# Thickness of a film with (0001) faces as a control on the mean nearest-neighbour distance of Al2O3 (R-3c)

The task is to find the thickness of a film with (0001) faces at which the mean nearest-neighbour distance of Al2O3 (R-3c) reaches 1.750 Å, within 0.004 Å, using rigid-ion Morse calculations in LAMMPS 22 Jul 2025. Runs are possible at 4.3, 6.5, 8.7 and 10.8 Å only, so the answer has to be one of these settings.

A first run is made at 6.5 Å and gives 1.742 Å. The result lies below the target. To find out which way to move, the next run is made at 8.7 Å, which gives 1.751 Å. This is within the tolerance, and the search ends after two runs.